Finding the biaxial strain in the (001) plane that gives SiGe3Sn2 (Imm2) a target in-plane stress

Which biaxial strain in the (001) plane gives SiGe3Sn2 (Imm2) an in-plane stress of -1.0 GPa, within 0.1 GPa? We address this with PBEsol calculations in VASP. Calculations are available only at -1, -0.5, +0.5 and +1 %.

The first run, at +1 %, gives 1.0 GPa. The current result is too high. It is known that more stretching needs more tensile stress. This points to -0.5 %, which yields -0.5 GPa. We draw a straight line through the last two results. It reaches the target at about -1.00 %. At -1 %, the nearest option, we obtain -1.0 GPa. This agrees with the target within the tolerance, and the search ends.